**Picking one of the films with (11-20) faces by its surface energy**

The task is to pick out, from 11 films with (11-20) faces, a crystal whose surface energy is 0.68 J/m² within 0.07 J/m². Each candidate is calculated in turn with PBEsol, using GPAW. From earlier calculations, the mean nearest-neighbour distance of each candidate is already known. Here they are:

| candidate | crystal structure | film | mean nearest-neighbour distance (Å) |
|---|---|---|---|
| Cd2TeSe(11-20) | P3m1 | 6.7 Å | 2.631 |
| CoNiSi4(11-20) | R-3m | 5.7 Å | 2.296 |
| Na2Li2TeSe(11-20) | R3m | 7.1 Å | 2.727 |
| Al2AsP(11-20) | P3m1 | 11.8 Å | 2.371 |
| TaWN2(11-20) | P-6m2 | 8.7 Å | 2.110 |
| Hg2TeS(11-20) | R3m | 8.8 Å | 2.568 |
| BaTiSe3(11-20) | P3m1 | 6.8 Å | 2.549 |
| Ge3C(11-20) | P-6m2 | 5.4 Å | 2.086 |
| Ga2BiAs(11-20) | R3m | 4.2 Å | 2.498 |
| Ga3SbAs2(11-20) | P3m1 | 8.3 Å | 2.484 |
| ZnGeN2(11-20) | R3m | 6.4 Å | 1.849 |

The choice was guided by earlier results for films with (11-20) faces, where those with a larger mean nearest-neighbour distance mostly had a lower surface energy. The first candidate was BaTiSe3(11-20), with a surface energy of -0.02 J/m². The result lies below the target. The next candidate was CoNiSi4(11-20), with a smaller mean nearest-neighbour distance of 2.296 Å, and it gave 1.84 J/m². The linear estimate from the last two results is a mean nearest-neighbour distance of about 2.454 Å. The remaining candidate nearest to that is Ga3SbAs2(11-20), at 2.484 Å, and it gave 0.58 J/m². That is too low, so the next candidate has a smaller mean nearest-neighbour distance: Al2AsP(11-20), with 2.371 Å. It gave 0.79 J/m². After four runs, the search has come up empty. Going by the results so far and the rule we used to steer it, the crystal we want should have a mean nearest-neighbour distance between 2.371 Å and 2.484 Å, but none of the remaining candidates falls in that range. The closest we got was Ga3SbAs2(11-20), at 0.58 J/m².